### Target effective hole mass of GeSe (single layer): scan over biaxial strain in its plane

The task was to find the biaxial strain in its plane at which the effective hole mass of GeSe (single layer) reached 0.14 mₑ, within 0.01 mₑ. This was answered with calculations using PBE in FLEUR. The crystal structures had been relaxed beforehand with PBEsol. The available settings were 0, +0.8, +1.6 and +3.2 %, and no runs were made at other values.

The first run, at +3.2 %, gave 0.25 mₑ. The opening run sat at one end of the range of settings, and its result was too high. That left settings on one side only, and the run at +1.6 % that followed gave 0.17 mₑ. Drawing a straight line through the last two results gave about +1.00 % for the target. The run at +0.8 %, the nearest possible setting, gave 0.14 mₑ. With this result inside the tolerance, the search was complete after three runs.